### Selection from crystals of space group P4mm on the basis of volume per atom

We require a crystal, from 14 crystals of space group P4mm, whose volume per atom is 34.1 Å³ (tolerance 0.4 Å³). Each candidate is calculated in turn with GPAW at the LDA level. The mean atomic mass of each candidate is already known and is listed below.

```
candidate	mean atomic mass (u)
ZnAlGa	54
ZnAlIn	69
WMoO6	47
ZnAlGe	55
NaNbO3	33
Ni2TeSe	81
MgTiO3	24
Na2Li2TeSe	44
Ba2ZrTiO6	51
CsRbAgBiBr6	101
Na2Ag2SeS	62
BaTiO3	47
Cu2Ag2PF	65
ZnPbO2	76
```

For crystals of space group P4mm, previous results indicate that the volume per atom is mostly larger where the mean atomic mass is higher. The choice of the next candidate follows this trend.

Starting with ZnAlGa, the volume per atom comes out at 16.4 Å³.

The value falls short of the target. We therefore moved to Ni2TeSe, whose mean atomic mass is higher at 81 u, and obtained 17.3 Å³.

This is below the target, so a crystal with a higher mean atomic mass was chosen next: CsRbAgBiBr6, whose mean atomic mass is 101 u. It gives 34.0 Å³.

The result lies within tolerance of the target of 34.1 Å³, so the search closes with this crystal.